We seek the pressure at which BN (P6_3/mmc) has a minimum direct gap of 3.96 eV, to within 0.01 eV, and we use r2SCAN+rVV10 in VASP 6.6.1 to find it. Our calculations admit no settings other than 0, 0.5, 1 and 2 GPa.

A first calculation at 0 GPa returns 4.14 eV. An extreme setting starts the search, and its result exceeds the target. This leaves candidates on one side only. Among them, 1 GPa comes next and gives 4.05 eV. The last two runs, joined by a straight line, point to roughly 2.00 GPa. We choose 2 GPa, the nearest available setting, and find 3.96 eV. The result is close enough to the target of 3.96 eV, so no further run is needed.